Among 12 crystals that contain magnesium, a crystal with a band gap of 3.6 eV, within 0.2 eV, is sought. Each candidate is calculated in turn with SCAN using VASP. All structures were relaxed with r2SCAN before these calculations. Known values of mean atomic mass for all candidates are given below.

```
candidate            mean atomic mass (u)
Mg2SnF6 (P-62m)                        31
Mg3Te2Se (P3m1)                        68
MgCdSi2P4 (I-4)                        40
Mg4HfSnO8 (P2/m)                       37
MgZn2CdTe4 (P-4m2)                     97
Ca2MgWO6 (P2_1/c)                      38
MgSe (rock salt)                       52
Mg3Ag2P2Te (P4/mmm)                    60
MgHg4Te4Se (I-4)                      142
MgZn (Amm2)                            45
Mg2Zn2SiGeO8 (Cm)                      29
Y2Mg3Cd5 (Amm2)                        81
```

As a guide, earlier data on crystals that contain magnesium show that the band gap is mostly smaller for those whose mean atomic mass is higher.

1. For Mg4HfSnO8, the first candidate, the band gap comes out as 4.2 eV.
2. Since the value exceeds the target, a crystal with a higher mean atomic mass is chosen next. This is MgSe, at 52 u, which gives 2.4 eV.
3. The linear estimate from the last two results is a mean atomic mass of about 42 u. MgCdSi2P4, with 40 u, is the nearest remaining candidate. Its result is 1.7 eV.
4. The result of MgCdSi2P4 did not follow the working rule and moved away from the target. Other factors besides the mean atomic mass are involved, and further candidates are calculated. Since the value falls short of the target, a crystal with a lower mean atomic mass is chosen next. This is Ca2MgWO6, at 38 u, which gives 3.7 eV.

This lies inside the tolerance, which identifies this crystal as the one sought.